## Target mean nearest-neighbour distance among crystals of space group P4/nmm

A mean nearest-neighbour distance of 2.1374 Å, within 0.0400 Å, is looked for among 11 crystals of space group P4/nmm. Candidates are calculated singly with PBEsol in the unnamed code. Already available for all candidates is the mean atomic mass, as listed below.

```
candidate   mean atomic mass (u)
LaVBN                      53.67
ZnInSb                    100.65
KLaHfO4                    60.07
TaNb                      136.93
BaSrZrTiO6                 46.00
TiCuW                      98.42
KCdSb                      91.09
HfTaC2                     95.87
NbSiC                      44.33
CaNiGe                     57.13
LaCrBiO                   103.97
```

Previous calculations on crystals of space group P4/nmm mostly show a larger mean nearest-neighbour distance for those with a higher mean atomic mass. The search was guided accordingly. The first candidate is NbSiC, for which 1.9591 Å is obtained. Since the value is too low, a higher mean atomic mass is looked for. CaNiGe (57.13 u) is chosen and gives 2.5807 Å. The linear estimate from the last two results is a mean atomic mass of about 48.00 u. The remaining candidate nearest to that is BaSrZrTiO6, at 46.00 u, and it gave 2.1420 Å. Since the result lies within the tolerance of the target, the search among the crystals is ended here, after three runs.